We want the volume per atom of In7As2P3N2 (Cm) at 22.717 Å³, within 0.020 Å³. Calculations with PBEsol in VASP tell us which biaxial strain in the (010) plane achieves this. We treat the settings as a discrete list: -1.5, -1, -0.5 and 0 %. A run at any value outside this list is not possible.

A first calculation at -0.5 % gives 22.584 Å³.

The value so far is too low. Since stretching a crystal usually gives it more volume, we move to 0 %, which gives 22.724 Å³. We are now within the tolerance, so no further run is needed. The search takes two runs in total.